**Setting the volume per atom of Ta4NbN5 (Amm2) by varying the biaxial strain in the (001) plane**

The volume per atom of Ta4NbN5 (Amm2) depends on the biaxial strain in the (001) plane. Runs with PBE in VASP 6.6.1 are used to find where it comes to 10.634 Å³, within 0.020 Å³. Runs can only be done at -3, -2, -1 and 0 %. Nothing in between is available.

The first run, at 0 %, gives 10.942 Å³.
We know that stretching a crystal usually gives it more volume. With the value so far too high, the next setting to try is -1 %. It gives 10.785 Å³.
A straight line through the two latest runs crosses the target at about -2.0 %. The run at -2 %, nearest to this, gives 10.626 Å³.
That is close enough to the target of 10.634 Å³, so the search stops here after three runs.